The task in this exercise is to find the pressure that brings the Drude plasma energy of TiRu (CsCl type) to 4.815 eV, to within 0.007 eV, using PBE as implemented in Quantum ESPRESSO 7.5. Calculations are available only at the following settings: 0, 1.5, 3 and 4.5 GPa.

At 0 GPa, the first result is 4.713 eV. Our first choice was an extreme setting, and it produced a value that is too low. Only one side of the range is left to search. Running 3 GPa gives 4.812 eV. With this result inside the tolerance, the search ends after two runs.